Target: a density of 9.69 g/cm³ for LaHg (CsCl type), with a tolerance of 0.01 g/cm³. We vary the biaxial strain in the (001) plane and calculate each case with r2SCAN+D4 in the unnamed code. Any run has to use one of -1.5, 0, +1.5 and +3 %. Settings in between are not available.

Starting from 0 %, we obtain 9.60 g/cm³. We are too low at the moment. We know that stretching a crystal usually lowers its density. That points to -1.5 %, which gives 9.69 g/cm³. That is inside the tolerance. No further runs are needed.